The task: find the share of Zn replaced by Al at which ZnTe (zinc blende) has a distance to the site's neighbours of 2.6317 Å, within 0.0030 Å. We use r2SCAN+rVV10 in the unnamed plane-wave code for each run. Only a fixed set of settings can be run: 0, 3.7, 6.25 and 12.5 %.

Our first setting is 6.25 %. It gives 2.6794 Å. That is too high. One run does not tell us which way to go, so we try a second setting, 3.7 %. It gives 2.6573 Å.

A straight line through the last two points meets the target at roughly 0.7 %. So we try 0 % next. The result is 2.6331 Å. Good, that is within the tolerance. No more runs are needed.